The task is to find the biaxial strain in the (0001) plane at which Ta2NbN3 (R32) has a density of 12.46 g/cm³, within 0.04 g/cm³. Each trial is an r2SCAN calculation in VASP 6.6.1. We are restricted to the settings 0, +1.2, +2.4 and +3.6 %, since runs are possible at these and at no others.

The first run, at 0 %, gives 12.70 g/cm³.

It is known that stretching a crystal usually lowers its density. With the present result too high, that points us towards +1.2 %, and the calculation there gives 12.45 g/cm³.

We are within the tolerance, so the search is complete.

By interpolation between the runs made, the value would equal 12.46 g/cm³ at roughly +1.15 %.